**Searching point defects in crystals that contain nitrogen for a target gap between filled and empty levels**

We search 14 point defects in crystals that contain nitrogen for one with a gap between filled and empty levels of 1.2 eV, within 0.1 eV, computing candidates one by one with r2SCAN+D3(BJ) in the unnamed plane-wave code. From earlier calculations, the change in volume per atom of every candidate is already known:

```json
[
  {"candidate": "Mg2PN3", "crystal structure": "Cmc2_1", "defect": "Na-doped, cell of 48 atoms", "change in volume (%)": 0.992},
  {"candidate": "GaN", "crystal structure": "wurtzite", "defect": "Bi-doped, cell of 36 atoms", "change in volume (%)": 3.628},
  {"candidate": "Zn2PN3", "crystal structure": "Cmc2_1", "defect": "Sb-doped, cell of 36 atoms", "change in volume (%)": 6.688},
  {"candidate": "ZrZnN2", "crystal structure": "P3m1", "defect": "P-doped, cell of 36 atoms", "change in volume (%)": 2.635},
  {"candidate": "Al6C3N2", "crystal structure": "R-3m", "defect": "Si-doped, cell of 44 atoms", "change in volume (%)": -0.827},
  {"candidate": "Mg2InSbN4", "crystal structure": "Pmn2_1", "defect": "As-doped, cell of 32 atoms", "change in volume (%)": -2.084},
  {"candidate": "GaInN2", "crystal structure": "Cm", "defect": "P-doped, cell of 36 atoms", "change in volume (%)": 3.306},
  {"candidate": "Hf3Ge3N8", "crystal structure": "Imm2", "defect": "C-doped, cell of 28 atoms", "change in volume (%)": 1.356},
  {"candidate": "Ga3AlN4", "crystal structure": "P3m1", "defect": "C-doped, cell of 32 atoms", "change in volume (%)": 0.692},
  {"candidate": "Sc7InN8", "crystal structure": "C2/m", "defect": "Hf-doped, cell of 48 atoms", "change in volume (%)": 0.065},
  {"candidate": "GaAgBrN", "crystal structure": "R3m", "defect": "Si-doped, cell of 28 atoms", "change in volume (%)": -0.487},
  {"candidate": "YN", "crystal structure": "rock salt", "defect": "As-doped, cell of 54 atoms", "change in volume (%)": 2.382},
  {"candidate": "Y2Sc2InN5", "crystal structure": "C2/m", "defect": "C-doped, cell of 30 atoms", "change in volume (%)": 0.824},
  {"candidate": "Zn3N2", "crystal structure": "Ia-3", "defect": "Ga-doped, cell of 40 atoms", "change in volume (%)": 0.752}
]
```

Earlier results for point defects in crystals that contain nitrogen show that those with a larger change in volume per atom mostly have a larger gap between filled and empty levels. This guides the choice of candidates.

For Na-doped Mg2PN3, the first candidate, the result is 0.0 eV. The value lies below the target. Next is Bi-doped GaN, whose change in volume per atom of 3.628 % is larger, and it gives 1.2 eV. The search is therefore over: this crystal meets 1.2 eV.